We search 14 crystals that contain oxygen for a shear modulus of 14.78 GPa, within 3.00 GPa, with one PET-MAD-S 1.6 calculation in UPET per candidate. Earlier calculations give the following values of volume per atom for the candidates.

| candidate | volume per atom (Å³) |
|---|---|
| HfWO4 (P2_1) | 10.863 |
| HfO2 (rutile) | 12.526 |
| Sr3P2O8 (R-3m) | 12.763 |
| BaCaW2O8 (I-4) | 14.903 |
| ZnO (zinc blende) | 11.789 |
| SrW2O6 (C2/m) | 13.975 |
| Ti2RuWO8 (Cm) | 12.133 |
| AlAgMo2O8 (P2/c) | 11.385 |
| Zn4WO7 (F-43m) | 12.932 |
| Sr2LuVO6 (P4/mmm) | 13.121 |
| Cd2SiGeO6 (R3) | 10.819 |
| AlGaWO6 (P-42_1m) | 9.991 |
| HfCdMoO6 (P312) | 12.730 |
| SnO2 (Fd-3m) | 28.402 |

Among crystals that contain oxygen, a larger volume per atom has mostly gone with a lower shear modulus in earlier results. The choice is guided by this.

First, AlGaWO6 is calculated, giving 124.46 GPa.

This is too high, so a crystal with a larger volume per atom follows: SnO2 (28.402 Å³), which gives 15.24 GPa.

This result is within tolerance of the target, so this is the crystal sought.